We sought the share of As replaced by Sb at which the density of Al3GaAs3P (Pm) reaches 3.889 g/cm³ to within 0.030 g/cm³, using r2SCAN calculations in the unnamed plane-wave code. Runs are available at 0, 33.3, 66.7 and 100 % and at no other settings.

The first calculation, at 66.7 %, gave 4.116 g/cm³. The value is too high, and one point alone does not indicate the direction of the trend. A second run at 0 % gave 3.794 g/cm³.

From a linear estimate through the last two runs, the target should be reached at roughly 20 %. At 33.3 %, the closest accessible setting, the value was 3.963 g/cm³. Although the target of 3.889 g/cm³ is bracketed by the results for 0 % and 33.3 %, two neighbouring settings, neither lies within the tolerance, so the search stops without a match. The closest result is 3.963 g/cm³, obtained with 33.3 %. Interpolating linearly, the target would be reached at roughly 19 %.